Selecting crystals that contain hafnium by formation energy

This entry searches 8 crystals that contain hafnium for a formation energy of -3.0005 eV/atom within 0.0900 eV/atom. Each candidate is calculated in turn with PBE in Quantum ESPRESSO 7.5.

Each candidate with its known mean atomic mass:

| candidate | structure | mean atomic mass (u) |
|---|---|---|
| Hf2WMoO10 | Cm | 57 |
| HfTi2WO8 | P-4m2 | 49 |
| ZrHfTi2O8 | P2 | 41 |
| HfTi2VSe8 | P2 | 80 |
| ZrHfTiSiO8 | Pmm2 | 39 |
| ZrHf | CsCl type | 135 |
| HfTi2VO8 | P2 | 38 |
| Li6Hf2S7 | C2/c | 42 |

Among crystals that contain hafnium, a higher mean atomic mass has mostly gone with a higher formation energy in earlier results. The choice of the next candidate relies on this, within crystals that contain hafnium only.

A first calculation for ZrHf yields 0.1331 eV/atom.

Above target, so a lower mean atomic mass is needed. Hf2WMoO10, at 57 u, gives -2.5389 eV/atom.

A straight line through the last two results puts the target at a mean atomic mass of about 44 u. Li6Hf2S7 comes nearest among those left (42 u) and gives -1.4699 eV/atom.

The result for Li6Hf2S7 moved away from the target, against the rule of thumb, so the mean atomic mass is not all that counts. The search continues. The next candidate, HfTi2VO8, has a lower mean atomic mass of 38 u and gives -2.9538 eV/atom.

With this result the crystal meets the target of -3.0005 eV/atom, after four runs in all.